The question addressed was which of 11 crystals that contain silicon attains an effective electron mass of 1.526 mₑ, within 0.010 mₑ. The effective electron mass was calculated successively for single candidates, using PBE with SIESTA. The table below gives the band gap of each candidate, as obtained in earlier calculations.

```
candidate,structure,band gap (eV)
SiGe2SnS8,C2,1.360
Hf3Si3N8,Imm2,1.220
SiSn3O8,Immm,0.743
SiO2,C222_1,5.776
SiGe5N8,R-3m,1.782
ZrSi2GeO8,I-4m2,0.940
Na2SiO3,Cmc2_1,3.861
HfSi2SnO8,P2,2.864
HfSi2SnO8,P-1,2.394
K4Si9Sn3P12,Pm,0.892
Si2PbN4,I-42d,0.824
```

Earlier results for crystals that contain silicon show that those with a larger band gap mostly have a larger effective electron mass. This is used to guide the choice of candidates. The first candidate was Si2PbN4, for which an effective electron mass of 0.272 mₑ was obtained. The value falls short of the target. Accordingly, SiO2, whose band gap is larger at 5.776 eV, was calculated next and yielded 1.520 mₑ. The target of 1.526 mₑ is thus met within the tolerance, and the search is concluded after two runs.